Calculations with MACE-MPA-0, performed in MACE, were used to establish at which shear strain between [110] and [001] the mean nearest-neighbour distance of OsSi (CsCl type) came to 2.5485 Å within a tolerance of 0.0040 Å. Only the settings 0, +1.5, +3 and +4.5 % were accessible to the calculations.

A first calculation was carried out at 0 % and gave 2.5554 Å. Because the opening run sat at an extreme of the range and its result exceeded the target, the search continued from the one side left open. Setting +3 % was tried next and yielded 2.5193 Å. The target lay between the results at 0 % and +3 %, so the next run was made at +1.5 %, between the two. It gave 2.5373 Å. The search ended without a setting inside the tolerance. Results at the adjacent settings 0 % and +1.5 % bracketed the target of 2.5485 Å, with 0 % the closer at 2.5554 Å. Interpolating linearly, the target would have been reached at roughly +0.6 %.

The runs were made in the order shown in the table below.

| strain (%) | mean nearest-neighbour distance (Å) |
|---|---|
| 0 | 2.5554 |
| 3 | 2.5193 |
| 1.5 | 2.5373 |